Among 13 films that contain aluminium, one is to be found whose band gap equals 3.63 eV within a tolerance of 0.08 eV. The candidates are calculated one after another, with r2SCAN in VASP.

The mean nearest-neighbour distance of each candidate is known from earlier calculations and is listed in the table below.

| candidate | crystal structure | film | mean nearest-neighbour distance (Å) |
|---|---|---|---|
| Al3NiCuPt(110) | P4mm | 6.3 Å | 2.510 |
| AlGaPN(11-20) | P3m1 | 8.7 Å | 1.995 |
| Al3In2P5(11-20) | R3m | 8.0 Å | 2.386 |
| Al2GaAs3(11-20) | P3m1 | 6.0 Å | 2.437 |
| Al3CoNiCu(010) | Amm2 | 8.2 Å | 2.442 |
| Nb3Al8(100) | C2/m | 9.2 Å | 2.683 |
| AlAs(11-20) | wurtzite | 6.0 Å | 2.426 |
| AlPt(001) | P2_13 | 4.9 Å | 2.502 |
| GaAlAs2(100) | Pmn2_1 | 4.0 Å | 2.386 |
| Al2O3(11-20) | R3m | 4.5 Å | 1.763 |
| YSc2AlInN5(010) | Imm2 | 9.2 Å | 2.183 |
| Al2CoNi(110) | P4/mmm | 4.0 Å | 2.449 |
| SrAl4(100) | I4/mmm | 13.2 Å | 2.794 |

Earlier results for films that contain aluminium show that those with a larger mean nearest-neighbour distance mostly have a smaller band gap. This is used to guide the choice of the next candidate.

For Nb3Al8(100), taken first, the band gap comes out as 0.00 eV. As the result is too low, Al2O3(11-20) is taken next, its mean nearest-neighbour distance of 1.763 Å being smaller. The calculation gives 3.60 eV. This crystal is therefore the one sought, and the search is ended.